Finding the biaxial strain in the (0001) plane at which LaLuAl2O6 (R32) reaches a target mean nearest-neighbour distance

For LaLuAl2O6 (R32), a mean nearest-neighbour distance of 2.0062 Å is wanted, within 0.0030 Å. The biaxial strain in the (0001) plane that gives it is found from PET-MAD-S 1.6 calculations in UPET. Only the settings -2.4, -1.2, 0, +1.2 and +2.4 % are available for runs.

The first run is made at 0 %. It gives 1.9779 Å. The present value is too low. The side to search is set by a known relation: stretching a crystal usually moves its atoms apart. Accordingly +2.4 % is used. It yields 2.0069 Å. The target of 2.0062 Å is therefore reached within the tolerance. The search stops here. For exactly 2.0062 Å, about +2.34 % would be needed. This is found by interpolation between the runs.